Here 9 crystals of two elements are screened for a volume per atom of 10.637 Å³, within 0.400 Å³. The volume per atom of each candidate is computed separately with GFN1-xTB in tblite 0.8.0.

Each candidate's mean atomic mass is already available. The values are given below.

| candidate | mean atomic mass (u) |
|---|---|
| BeTe (NiAs type) | 68 |
| BeSe (zinc blende) | 44 |
| WS2 (CdI2 type) | 83 |
| SiGe3 (Cmcm) | 61 |
| V2C (CdI2 type) | 38 |
| SiSn (C2/m) | 73 |
| AgCl (P6_3/mmc) | 72 |
| Si3Ge (Fmm2) | 39 |
| Ge3Sn (P-6m2) | 84 |

For crystals of two elements, earlier results link mean atomic mass and volume per atom. Those with a higher mean atomic mass mostly have a larger volume per atom. This relation guides the choice.

The first candidate, BeTe, gives 17.778 Å³. Since the result lies above the target, a crystal with a lower mean atomic mass is taken next: BeSe, at 44 u, which gives 17.012 Å³. The result is above the target. The next candidate, V2C, has a lower mean atomic mass of 38 u and gives 10.761 Å³. The target was 10.637 Å³, and this result lies within the tolerance. This crystal is therefore the one that was sought.